## Matching a required longitudinal speed of sound within crystals of four elements

Out of 13 crystals of four elements, I want one whose longitudinal speed of sound comes to 4.22 km/s within 0.20 km/s. The calculations use PET-OMAD-S in UPET, and I do them for one candidate at a time.

The mean atomic mass of each candidate is known in advance, as listed here.

```
candidate	structure	mean atomic mass (u)
Cd2SiGeP4	I-4	56.18
YScAl2N4	P2/m	30.48
HgPbTeS	Pmm2	141.86
Zn2CdHgS4	P3m1	71.50
In2AgAsSe2	I-4m2	95.06
Ag2SbPS4	C2/m	62.09
Ba3SrLi4P4	C2/m	54.27
HfTiNbC3	I4mm	59.22
TiNiRuSi2	I-4m2	52.76
Si8Ge2SnC	C2	41.72
HfTi2CN2	P3m1	52.37
Ga2InAs2N	P3m1	69.69
Sc2AlGaN4	P3m1	30.33
```

Earlier results for crystals of four elements show that those with a higher mean atomic mass mostly have a lower longitudinal speed of sound. This relation guides the choice among the candidates.

1. I began with Sc2AlGaN4. Its longitudinal speed of sound comes out as 7.71 km/s.
2. Since the result is above the target, I picked a crystal with a higher mean atomic mass: In2AgAsSe2, at 95.06 u. It gives 3.62 km/s.
3. Since the result is below the target, I picked a crystal with a lower mean atomic mass: Ga2InAs2N, at 69.69 u. It gives 4.23 km/s.

That is within tolerance of the target, so this is the crystal the search was for.